We search 11 crystals that contain phosphorus for a transverse speed of sound of 3.709 km/s, within 0.080 km/s. Each candidate needs its own calculation. These use PBEsol in the unnamed plane-wave code. Previous calculations provide the mean nearest-neighbour distance for all candidates. They are listed in the following table.

| candidate | structure | mean nearest-neighbour distance (Å) |
|---|---|---|
| TiNbPC | P4/mmm | 2.33 |
| In5As3P2 | R3m | 2.58 |
| Zn3Si2GeP6 | C2 | 2.29 |
| AlInBP3 | Cm | 2.14 |
| Na3P | ReO3 type | 2.73 |
| ZnSnAsP | R3m | 2.45 |
| Al3BAs2P2 | Fmm2 | 2.17 |
| GaIn3As3P | Amm2 | 2.50 |
| AlInB2P4 | Amm2 | 2.13 |
| Sr2Au2AsP | P-6m2 | 2.77 |
| TaNbP2 | Pmma | 2.52 |

Among crystals that contain phosphorus, a larger mean nearest-neighbour distance mostly goes with a lower transverse speed of sound. This is known from earlier results. It guides the choice of candidates. Sr2Au2AsP is calculated first. Its transverse speed of sound is 2.220 km/s. The result is below the target. The next candidate should have a smaller mean nearest-neighbour distance. We take ZnSnAsP, whose mean nearest-neighbour distance is 2.45 Å. It gives 2.518 km/s. We are below the target. Next is Al3BAs2P2, with a smaller mean nearest-neighbour distance of 2.17 Å. Its result is 4.024 km/s. By a straight line through the last two results, we need a mean nearest-neighbour distance of about 2.23 Å. Zn3Si2GeP6 has 2.29 Å, the nearest value left. Its result is 3.759 km/s. The result is close enough to the target. This crystal is the answer.